# Ba3Zr2HfO9 (Cmmm): strain normal to the plane against biaxial strain in the (001) plane

Question: at which biaxial strain in the (001) plane does the strain normal to the plane of Ba3Zr2HfO9 (Cmmm) reach -0.5 %, within 0.1 %? We answer this with PET-OMAD-S calculations in UPET 0.3.1. Only the settings -1, -0.5, +0.5 and +1 % are available for runs.

Run 1 is at -1 % and gives 0.5 %. The last result is too high. The relevant physics is that a crystal that is stretched in a plane usually gets thinner across it. +0.5 % lies on the side this suggests. Its result is -0.2 %. A straight line through the last two points hits the target near +1.14 %. Running at +1 %, the closest setting, gives -0.5 %. That is within the tolerance of the target. The search ends here.